Our goal here is an effective hole mass of 1.449 mₑ for LiCuCl2 (R-3m), within 0.030 mₑ. We vary the pressure and calculate each setting with PW91 in GPAW 26.7.0. We can only run calculations at 0, 3, 6, 9 and 12 GPa, so those are the settings we have to work with.

Our first try is at 3 GPa, and it comes out at 1.738 mₑ.

That lands above the target. To see which way to go, we run a second time at 9 GPa and get 1.431 mₑ.

This one lands close enough to 1.449 mₑ, inside the tolerance, and the search ends.